## Tuning the volume per atom of Cu5AgSb2 (Amm2) by biaxial strain in the (001) plane

To find the biaxial strain in the (001) plane that gives Cu5AgSb2 (Amm2) a volume per atom of 16.303 Å³ (within 0.004 Å³), we ran a series of PBE calculations in VASP 6.6.1. Only the settings -2, -1, 0, +1 and +2 % can be used here, so any value in between has to be judged from these runs.

A first calculation at 0 % returns 16.262 Å³. At this point the result is too low. It is known that stretching a crystal usually gives it more volume. Following that, the next run uses +1 %, and the value there is 16.292 Å³. The direction was right, but the step was too short. The next run, further on at +2 %, gives 16.303 Å³. That result is close enough to the target, and the search ends.